## Finding the thickness of a film with (11-20) faces that gives Hg2TeSe (R3m) the band gap we want

Here we're looking for the thickness of a film with (11-20) faces that gives Hg2TeSe (R3m) a band gap of 0.54 eV, within 0.04 eV. The calculations are done with PBEsol in VASP. The runs are limited to 4.5, 6.7, 9 and 11.2 Å, with nothing in between.

First try: 11.2 Å, which gives 0.30 eV. Too low on the first try, and that was at the end of the range, so there is nothing further in that direction. We go to 6.7 Å, which comes out at 0.66 eV.

The results at 6.7 Å and 11.2 Å straddle the target, so we go to 9 Å, between the two, and get 0.56 eV. That's within the tolerance of the target, so we can stop here.

The table below lists every run described so far, in the order it was made.

| thickness (Å) | band gap (eV) |
|---|---|
| 11.2 | 0.30 |
| 6.7 | 0.66 |
| 9 | 0.56 |